The question here is at which strain along [001] under uniaxial stress the mean nearest-neighbour distance of TaWCN (Pmm2) reaches 2.1847 Å, within 0.0010 Å. We answer it with rev-vdW-DF2 calculations in CP2K. The list of possible settings is short: -1.5, 0, +1.5 and +3 %. Nothing outside that list can be run.

A first run at +3 % gives 2.2039 Å.

The value so far is too high. We know that stretching a crystal usually moves its atoms apart, so the next setting should be on the side this points to. That is 0 %, and it gives 2.1930 Å.

If we draw a straight line through the last two points, it hits the target near -2.3 %. So we run at -1.5 %, the closest available setting, and get 2.1841 Å.

Close enough, so no further runs are needed.